**N2O (Pnma): finding the pressure that gives a chosen minimum direct gap**

This section determines the pressure at which N2O (Pnma) attains a minimum direct gap of 6.36 eV, with a tolerance of 0.01 eV. All runs use r2SCAN in VASP. The calculations start from structures relaxed with another method, HSE06+D3. Only the settings 0, 1, 2 and 4 GPa can be computed.

The search starts at 0 GPa, where the value is 6.54 eV.

With the first run at the edge of the range and its value too high, one side of the range is closed. The next run is at 1 GPa. Its value is 6.44 eV.

By a linear estimate, the target lies at about 1.8 GPa. The closest setting we can use is 2 GPa, which gives 6.35 eV.

The result falls within the tolerance around the target. The search is complete after three runs.